# Tuning the density of Ga3InO6 (R3) by biaxial strain in the (0001) plane

At which biaxial strain in the (0001) plane does the density of Ga3InO6 (R3) reach 6.78 g/cm³, within 0.02 g/cm³? Calculations with PBEsol in VASP 6.6.1 answer this. Calculations can be done at -2, -1, 0, +1 and +2 % and at no other setting.

A first calculation at 0 % yields 6.69 g/cm³.

It is known that stretching a crystal usually lowers its density. With the current value too low, the search continues at −1 %, which yields 6.77 g/cm³.

This agrees with 6.78 g/cm³ to within the tolerance, and the search is complete.